Among 12 crystals that contain tin, I want the one whose elastic constant C44 comes to 72 GPa within 2 GPa. The elastic constant C44 is calculated with PET-OMat-S in UPET, candidate by candidate.

The mean nearest-neighbour distance of every candidate is known from earlier calculations. I list them here.

\begin{tabular}{lrr}
\hline
candidate & structure & mean nearest-neighbour distance (Å) \\
\hline
Mg4SnSe3S2 & R-3m & 2.7281 \\
CoAgSn2 & P-3m1 & 2.6471 \\
Cu3Au3Sn2 & P-6m2 & 2.7590 \\
CdSnSb2 & I-42d & 2.8639 \\
Co2AuSn & P4/mmm & 2.7012 \\
Sn5Te4S & I4/mmm & 3.0608 \\
Mn6SnBi & P-6m2 & 2.4545 \\
InPd2Sn & P4/mmm & 2.8890 \\
BaSnS2 & R-3m & 3.0558 \\
CoAgAu4Sn6 & P3m1 & 2.7641 \\
ZnNiSn2 & P-3m1 & 2.5874 \\
Cu4SnN4 & P-43m & 2.0455 \\
\hline
\end{tabular}

My choice follows earlier results for crystals that contain tin, in which a larger mean nearest-neighbour distance mostly came with a lower elastic constant C44. For InPd2Sn, the first candidate, the elastic constant C44 is 22 GPa. The result is too low. Next is Mn6SnBi, with a mean nearest-neighbour distance of 2.4545 Å, which is smaller. It gives 73 GPa. This is the crystal I was looking for, and the search ends after two runs.